Here the target is a density of 7.06 g/cm³ for Fe3CoTe4 (P-4m2), within 0.02 g/cm³, and the quantity we vary is the biaxial strain in the (001) plane. Calculations are done with rev-vdW-DF2 in VASP. Keep in mind that calculations are available only at -3, -1.5, 0, +1.5 and +3 %, so the answer has to be one of these settings.

The first run, at -3 %, gives 7.40 g/cm³.
So far the result is too high. Recall that stretching a crystal usually lowers its density. Following that, we try 0 % next and obtain 7.19 g/cm³.
Fitting a straight line to the last two results suggests +1.9 %. Rounding to the nearest available setting, we run +1.5 % and get 7.07 g/cm³.
The target is met within the tolerance, and the search is complete.

For reference, here are all the runs in the order they were carried out.

```
strain (%)  density (g/cm³)
-3                     7.40
0                      7.19
1.5                    7.07
```